The question is which of 15 crystals of three elements has a mean nearest-neighbour distance of 2.162 Å, within 0.030 Å. It is answered by calculating the mean nearest-neighbour distance of the candidates one by one, with PET-OMAD-S+D3(BJ) in UPET. Before the search is started, the mean atomic mass is known for every candidate, as shown below.

| candidate | structure | mean atomic mass (u) |
|---|---|---|
| W2SeS3 | P3m1 | 90.47 |
| BaAg2S2 | P-3m1 | 83.44 |
| HfGe3O8 | Cmmm | 43.70 |
| TiPtGe | half-Heusler | 105.19 |
| Li5Cl2F3 | R-3m | 16.26 |
| NaHS | Pbcm | 18.69 |
| Ta3VO10 | Pm | 53.84 |
| HfCl2F2 | Cmmm | 57.48 |
| Ga3AlN4 | R3m | 36.52 |
| AlBN2 | P-4m2 | 16.45 |
| Zn4CdS5 | R3m | 53.42 |
| NbBiC2 | P6_3mc | 81.48 |
| Al2GaP3 | Imm2 | 36.10 |
| Si3Ge3N8 | R-3m | 29.59 |
| AlInP2 | Pmn2_1 | 50.94 |

Among crystals of three elements, a higher mean atomic mass has mostly been found together with a larger mean nearest-neighbour distance in earlier results. The search is guided by this rule.

To begin with, the mean nearest-neighbour distance of HfGe3O8 is calculated. It is 1.907 Å.

This result is too low, so a crystal with a higher mean atomic mass is chosen next: HfCl2F2, whose mean atomic mass is 57.48 u. It gives 2.161 Å.

This result lies within the tolerance, and the search among the crystals is stopped here after two runs.